Among 12 crystals that contain magnesium, I looked for one with a bulk modulus of 126 GPa within 4 GPa, calculating the bulk modulus with MACE-MPA-0 in MACE for one candidate at a time. From earlier calculations, I compiled the formation energy of all candidates, as listed below.

| candidate | structure | formation energy (eV/atom) |
|---|---|---|
| MgHfZnSiO6 | R3 | -2.7595 |
| MgZn2O3 | P6_3mc | -1.9703 |
| MgGe2B2 | Pnnm | 0.2650 |
| MgGa2P2 | R-3m | -0.3914 |
| MgAl2O4 | spinel | -3.1287 |
| MgSi2SnO7 | C2 | -2.6429 |
| MgGeSe3 | R-3 | -0.4726 |
| Sr2Mg3As2O2 | I4/mmm | -1.7284 |
| MgZnIn4O8 | F-43m | -1.8461 |
| Mg2Cd2SO3 | P4/mmm | -1.4946 |
| MgZnCd2Te3Se | P1 | -0.6359 |
| Mg2Ge | antifluorite | -0.2711 |

Within crystals that contain magnesium, earlier calculations show that the bulk modulus mostly moves against the formation energy, such that a higher formation energy means a lower bulk modulus. The search followed this trend.

1. The first candidate was MgGeSe3, for which I obtained a bulk modulus of 51 GPa.
2. This is too low, so I turned to a crystal with a lower formation energy: MgZn2O3, whose formation energy is -1.9703 eV/atom. It gave 128 GPa.

This agrees with 126 GPa within the tolerance, so no further candidates needed to be examined.